Calculations with non-SCC DFTB in DFTB+ 25.1 were used to find the strain along [001] under uniaxial stress at which SiO2 (C2/c) attains a volume per atom of 12.9 Å³, within 0.1 Å³. The settings available for the runs are limited to -1, 0, +1 and +2 %.

The calculation at 0 %, the first of the series, gave 12.5 Å³. Because stretching a crystal usually gives it more volume, a value that is too low indicates on which side the next setting should lie. Accordingly, +1 % was tried, with a result of 12.7 Å³. A straight line through the last two runs reaches the target at about +2.0 %. The nearest available setting, +2 %, gave 12.9 Å³. The value agrees with the target of 12.9 Å³ within the tolerance, and the search was therefore stopped after three runs.